**TiN (rock salt): finding the right strain along [111] under uniaxial stress for a target maximum zone-centre phonon frequency without LO shift**

Task: tune the strain along [111] under uniaxial stress until TiN (rock salt) has a maximum zone-centre phonon frequency without LO shift of 529.0 cm⁻¹, within 2.0 cm⁻¹. All runs are PBE in Quantum ESPRESSO. The available settings are limited to -3.6, -2.4, -1.2 and 0 %, and the answer must be sought among these.

We started at 0 % and got 506.5 cm⁻¹. First run was at the edge of the available settings, and the value fell short. That leaves only settings on one side to try. Running −1.2 % next: 515.7 cm⁻¹.

The linear estimate says about −2.9 %. We ran the nearest available setting, −2.4 %, and got 524.3 cm⁻¹. From a straight line through the two latest results, the target should be near −3.1 %. At −3.6 %, the closest option, the result is 532.0 cm⁻¹. No setting hits the target. −3.6 % and −2.4 % are neighbours and their results bracket 529.0 cm⁻¹, yet both miss the tolerance. Best of the two is −3.6 % with 532.0 cm⁻¹. Interpolating linearly, the target would be reached at about −3.1 %.